We search 10 crystals of space group C2/m for a mean nearest-neighbour distance of 2.4783 Å, within 0.0100 Å, using PBEsol calculations in VASP, one candidate after another.

Below, the known mean atomic mass of each candidate is listed:

```
candidate   mean atomic mass (u)
Ba3SrLi4P4                 54.27
Zn13Cr                     64.42
GeSnSeS3                   61.08
Zn6SeS5                    52.63
NiCu6                      62.85
Li3NbCu4O8                 30.99
Ba4P2ClF                   83.21
PdPtTe4                   135.32
Pt2Te3Se                  141.99
Cu3BiTe4                  113.75
```

Earlier results for crystals of space group C2/m show that those with a higher mean atomic mass mostly have a larger mean nearest-neighbour distance, and this guides the choice.

The first candidate is Cu3BiTe4, with a mean nearest-neighbour distance of 2.6797 Å.

That is too high, so the next candidate should have a lower mean atomic mass: Ba4P2ClF, with 83.21 u. It gives 3.1368 Å.

Against the rule of thumb, Ba4P2ClF takes the result further from the target. Clearly mean atomic mass is not the only factor, and the search continues. Since the result is too high, we pick a crystal with a lower mean atomic mass, namely Li3NbCu4O8 (30.99 u), and get 1.9859 Å.

The last two results, joined by a straight line, point to a mean atomic mass of about 53.33 u. Of those left, Zn6SeS5 with 52.63 u is nearest. It yields 2.4805 Å.

Here the search ends, since this is the crystal we wanted.